### Solution sheet: minimum direct gap of sheets that contain sulfur

Which of 8 sheets that contain sulfur has a minimum direct gap of 2.09 eV, within 0.03 eV? The minimum direct gap is calculated for one candidate at a time, with r2SCAN+D4 in the unnamed code. Earlier calculations give the mean nearest-neighbour distance of each candidate. The table lists them.

\begin{tabular}{lrr}
\hline
candidate & form & mean nearest-neighbour distance (Å) \\
\hline
Bi4SeS5 & 2 layers & 2.78 \\
Cu2SO4 & 2 layers & 1.59 \\
In4TeSeS2 & single layer & 2.58 \\
InS & 5 layers & 2.55 \\
In2SeS & 4 layers & 2.58 \\
GaInS2 & 2 layers & 2.43 \\
Ga4TeSeS2 & single layer & 2.39 \\
In6Te2Se3S & 2 layers & 2.64 \\
\hline
\end{tabular}

For sheets that contain sulfur, those with a larger mean nearest-neighbour distance mostly have a smaller minimum direct gap. This guides the choice. The first candidate is Bi4SeS5. Its minimum direct gap comes out as 1.00 eV. The value is too low. A smaller mean nearest-neighbour distance should help, so we try Cu2SO4 (1.59 Å). It gives 2.08 eV. So this is the crystal we wanted. It meets 2.09 eV.